We want to find the strain along [001] under uniaxial stress at which TiSi (Cmmm) has a uniaxial stress of 4.27 GPa, allowing a tolerance of 0.40 GPa. The calculations use PET-OMAD-S in UPET 0.3.1. Only the settings -2, -1, +1 and +2 % were available for the runs.

Starting at -1 %, we obtain -1.80 GPa.

Because more stretching needs more tensile stress, a result that is too low tells us which side of the range to try next. We therefore choose +2 % and obtain 4.06 GPa.

This is within the tolerance, and the search ends with two runs in total.